## Screening crystals of the NiAs type by Fermi velocity

Which of 8 crystals of the NiAs type has a Fermi velocity of 4.9 ×10⁵ m/s, within 0.1 ×10⁵ m/s? The Fermi velocity is calculated with PBE in CP2K, one candidate at a time. Before these calculations, all structures were relaxed with a different method, PBEsol. The table below lists the mean atomic mass of every candidate, known beforehand.

```
candidate  mean atomic mass (u)
CoAg                      83.40
CrSe                      65.48
NiAg                      83.28
NiS                       45.38
CoPd                      82.68
CrAs                      63.46
PtPb                     201.14
NiBi                     133.84
```

Earlier results hold a useful trend for crystals of the NiAs type. Their Fermi velocities mostly rise with their mean atomic masses, so a higher mean atomic mass points to a higher Fermi velocity, and this guides the choice.

1. The calculation for CoPd, the first candidate, gives 3.4 ×10⁵ m/s.
2. The value falls short of the target. A crystal with a higher mean atomic mass is next, NiBi with 133.84 u, and it gives 6.2 ×10⁵ m/s.
3. This is too high, so the next candidate has a lower mean atomic mass: CoAg, at 83.40 u. It gives 3.8 ×10⁵ m/s.

Outcome of the search: no crystal found. The guiding rule, applied to the data collected, narrows the mean atomic mass of the wanted crystal to the range from 83.40 u to 133.84 u. No candidate left untried has a mean atomic mass inside it. Closest so far: CoAg, at 3.8 ×10⁵ m/s.